In this exercise, the volume per atom of 12 crystals of space group I4_1/amd is calculated one at a time with PBEsol in VASP until one comes within 0.8 Å³ of 21.3 Å³.

The following table gives the mean atomic mass, which is known in advance for all candidates:

```
candidate	mean atomic mass (u)
CdH2	38
MgH2	9
Pt	195
LaTlO2	94
Pb	207
P	31
Sn	119
Ir	192
C	12
SnSe2	92
Se	79
Ba	137
```

In earlier results for crystals of space group I4_1/amd, crystals with a higher mean atomic mass mostly show a larger volume per atom. That is the rule used here to select candidates. We start with SnSe2. Its volume per atom comes out as 28.1 Å³. With the value above the target, CdH2 is chosen for its lower mean atomic mass of 38 u. It yields 12.8 Å³. From a linear estimate based on the last two results, the target lies near a mean atomic mass of 68 u. We take Se (79 u) and get 21.6 Å³. Since the result lies within the tolerance, the search is over and this crystal is the one sought.